**Finding a crystal with a target mean nearest-neighbour distance among crystals that contain aluminium**

Among 14 crystals that contain aluminium, we search for one with a mean nearest-neighbour distance of 2.8158 Å, within 0.0300 Å, calculating each candidate in turn with PBE in VASP. The following table gives the known mean atomic mass of each candidate.

\begin{tabular}{lr}
\hline
candidate & mean atomic mass (u) \\
\hline
YAl2Ge2 (P-3m1) & 57.63 \\
TiAlAgRu (F-43m) & 70.95 \\
Mg3Al2S6 (Pnnm) & 29.02 \\
AlGa7SbP7 (Cm) & 53.35 \\
ScAl3Ga2N6 (C2/m) & 29.12 \\
AlCu (Cmmm) & 45.26 \\
Al3Ga3AsP5 (Pmm2) & 43.33 \\
Sc2AlGaSb4 (P4/mmm) & 84.21 \\
Al2GaAsP2 (P3m1) & 43.43 \\
AlGaPN (Pm) & 35.42 \\
Al6Ga2P7N (Cm) & 33.26 \\
ScAlAs2 (I4\_1/amd) & 55.45 \\
LaAlNiSb (Pmn2\_1) & 86.59 \\
TiTaAl2 (P4/mmm) & 70.70 \\
\hline
\end{tabular}

Earlier data on crystals that contain aluminium suggest that the mean atomic mass and the mean nearest-neighbour distance rise together: a higher mean atomic mass mostly comes with a larger mean nearest-neighbour distance. The choice of candidates follows this.

The search starts with Mg3Al2S6. Its mean nearest-neighbour distance is 2.3206 Å. To raise the value, we try TiTaAl2, with a mean atomic mass of 70.70 u, which is higher. It returns 2.8294 Å. This crystal fits the target, and the search finishes after two runs.